# Screening of crystals that contain nitrogen by effective hole mass

To find which of 12 crystals that contain nitrogen has an effective hole mass of 0.46 mₑ within 0.05 mₑ, calculations with PBEsol in VASP were carried out candidate by candidate. The band gap of each candidate, as known from earlier calculations, is listed in the following table.

```
candidate,structure,band gap (eV)
AlInC3N6,R3c,2.352
Al6GaAs6N,Cm,0.611
Ga3In2N5,C2,0.641
Al2GaInBN5,R3m,1.058
MnN2O6,Pa-3,1.268
YGa4InN6,P3m1,0.756
Zr3Hf3S2N6O,Cm,1.109
YAlN2,C2,1.853
Ta3NbN4,C2,0.466
Y3Ga3In2N8,Cm,1.129
YHfNO2,Pmma,0.862
Al3Ga2P4N,Cm,1.030
```

The selection was guided by earlier results for crystals that contain nitrogen, in which a larger band gap is mostly accompanied by a larger effective hole mass.

For AlInC3N6, the first candidate, the calculation gave 1.56 mₑ.

The target having been exceeded, YAlN2 was chosen for its smaller band gap of 1.853 eV. Its calculation gave 0.46 mₑ.

The calculation for YAlN2 gave 0.46 mₑ, which satisfies the target of 0.46 mₑ, after two runs in total.